### Biaxial strain in the (001) plane required for a target volume per atom in NiCu2 (I4/mmm)

The question was at which biaxial strain in the (001) plane the volume per atom of NiCu2 (I4/mmm) reached 10.975 Å³, within 0.008 Å³. It was answered with PET-MAD-S 1.6 calculations in UPET. Runs were available for -0.8, 0, +0.8 and +1.6 %, and only for these.

The run at 0 % came first and yielded 11.032 Å³. -0.8 % was run next and gave 10.972 Å³. It lay on the side indicated by physics, since stretching a crystal usually gives it more volume and the value so far had been too high. This was within the tolerance, and the search ended after two runs. Exactly 10.975 Å³ corresponded to about -0.760 %, by interpolation between the runs.